Among 11 crystals of space group R-3m that contain ruthenium, we searched for one with a density of states near the Fermi level of 1.04 states/eV per atom to within 0.04 states/eV per atom. Each candidate was calculated in turn with PBE as implemented in SIESTA.

For each candidate, the mean nearest-neighbour distance has been calculated previously. The values are collected below.

<table>
<tr><th>candidate</th><th>mean nearest-neighbour distance (Å)</th></tr>
<tr><td>NiCuRu2</td><td>2.5854</td></tr>
<tr><td>RhRu</td><td>2.6979</td></tr>
<tr><td>IrRuSi4</td><td>2.4840</td></tr>
<tr><td>NiRuSi4</td><td>2.3836</td></tr>
<tr><td>PdRuSi4</td><td>2.4662</td></tr>
<tr><td>RuMo</td><td>2.7607</td></tr>
<tr><td>NbRu</td><td>2.7804</td></tr>
<tr><td>CoRuSi4</td><td>2.3351</td></tr>
<tr><td>AlCu2Ru</td><td>2.5103</td></tr>
<tr><td>FeRuSi4</td><td>2.3506</td></tr>
<tr><td>CoRu</td><td>2.5848</td></tr>
</table>

Earlier results for crystals of space group R-3m that contain ruthenium show that those with a larger mean nearest-neighbour distance mostly have a higher density of states near the Fermi level. This trend guides the choice of candidates. The first candidate was FeRuSi4, with a density of states near the Fermi level of 0.57 states/eV per atom. To raise the result, the next candidate needed a larger mean nearest-neighbour distance. AlCu2Ru, with 2.5103 Å, gave 0.61 states/eV per atom. The last result fell short of the target. We therefore moved to a larger mean nearest-neighbour distance and calculated RhRu (2.6979 Å), obtaining 1.07 states/eV per atom. It is therefore the crystal that was looked for. The search required three runs.